Task: find the biaxial strain in the (110) plane at which the minimum direct gap of KZnF3 (cubic perovskite) reached 8.722 eV, within 0.020 eV. Calculations were run with G0W0@PBE in VASP. Structures used here came from an earlier relaxation with PBEsol. Settings available for the runs: -1.2, 0, +1.2 and +2.4 %. Nothing in between could be run.

First run at +1.2 %: 8.910 eV.

Too high. With only one point the direction was not known, so a second run followed at -1.2 %, giving 9.140 eV.

A straight line through the last two runs reached the target at about +3.2 %. The nearest available setting was +2.4 %, which gave 8.735 eV.

The search ended here, since the result was inside the tolerance. Total: three runs.

All runs described above are listed below in the order they were made.

```
strain (%)  minimum direct gap (eV)
1.2                           8.910
-1.2                          9.140
2.4                           8.735
```